**Exercise: choosing among crystals of three elements by minimum direct gap**

Which of these 12 crystals of three elements reaches a minimum direct gap of 1.30 eV, within 0.10 eV? Candidates are calculated singly with r2SCAN in VASP 6.6.1. Start from mean nearest-neighbour distance, known for each candidate from earlier calculations.

\begin{tabular}{lr}
\hline
candidate & mean nearest-neighbour distance (Å) \\
\hline
Al4Sb3As (P-43m) & 2.57 \\
MgCd4S5 (I-4) & 2.50 \\
Al7Sb3P4 (R3m) & 2.44 \\
GaAl3N4 (Pm) & 1.89 \\
Na3SiH7 (P4/mbm) & 1.88 \\
Na2Zn2O3 (P2\_1/c) & 2.05 \\
TlAgI2 (I4/mcm) & 3.08 \\
BaCd2P2 (P-3m1) & 2.79 \\
LiInO2 (I4\_1/amd) & 2.17 \\
NaZn4As3 (P4/mmm) & 2.63 \\
ScB4N5 (R3m) & 1.60 \\
RbNbO3 (P4mm) & 2.08 \\
\hline
\end{tabular}

For crystals of three elements, earlier results show that those with a larger mean nearest-neighbour distance mostly have a smaller minimum direct gap, so the choice follows mean nearest-neighbour distance. First, RbNbO3. Its minimum direct gap comes out as 3.09 eV. To bring the value down, we choose a larger mean nearest-neighbour distance. BaCd2P2 has 2.79 Å and gives 1.22 eV. This is the one looked for. It agrees with 1.30 eV within the tolerance.